**The mean nearest-neighbour distance of WTe2 (single layer) and the biaxial strain in its plane needed to reach a given value**

Our aim is to find the biaxial strain in its plane at which WTe2 (single layer) has a mean nearest-neighbour distance of 2.7247 Å, within 0.0009 Å. To this end we carry out a series of PBEsol calculations in VASP. In answering this, we are restricted to the settings at which a run can be made, namely 0, +1, +2 and +3 %.

The search opens with a run at 0 %, which gives 2.7131 Å. To correct a value that is too low, we use the fact that stretching a crystal usually moves its atoms apart. It points to +2 % as the next setting, for which we find 2.7249 Å. That falls within the tolerance, so no further runs are needed, and the search is complete after two runs.